# Picking out a crystal of wanted mean nearest-neighbour distance from crystals that contain oxygen

Using SevenNet 0.13.0 with SevenNet-l3i5+D3(BJ), we calculate the mean nearest-neighbour distance of 10 crystals that contain oxygen one at a time, until one reaches 1.9788 Å within 0.0100 Å. Known values of mean atomic mass for all candidates:

| candidate | structure | mean atomic mass (u) |
|---|---|---|
| ScInO3 | P3m1 | 41.55 |
| ScInO3 | R3c | 41.55 |
| ScAgO2 | R-3m | 46.21 |
| NbNO | I4_1md | 40.97 |
| Ba3Nb2O8 | R-3m | 55.83 |
| TiSiO4 | Cmmm | 23.32 |
| LaYO3 | P3m1 | 55.16 |
| Si3SnO8 | Pmmm | 27.58 |
| Ti2GeO6 | C222 | 29.37 |
| ScAsO4 | I-4 | 30.65 |

Among crystals that contain oxygen, a higher mean atomic mass has mostly gone with a larger mean nearest-neighbour distance in earlier results, and the search uses this as a guide. The first candidate is Ti2GeO6, with a mean nearest-neighbour distance of 1.7778 Å. Below target, so we choose a higher mean atomic mass. ScInO3 (P3m1) (41.55 u) gives 2.1250 Å. With the result too high, we turn to ScAsO4, which has a lower mean atomic mass (30.65 u). Result: 1.7480 Å. A linear estimate based on the last two results gives a mean atomic mass of about 37.32 u. Of the remaining crystals, NbNO is closest at 40.97 u, and its result is 1.9726 Å. Here the search ends, since this is the crystal that was looked for.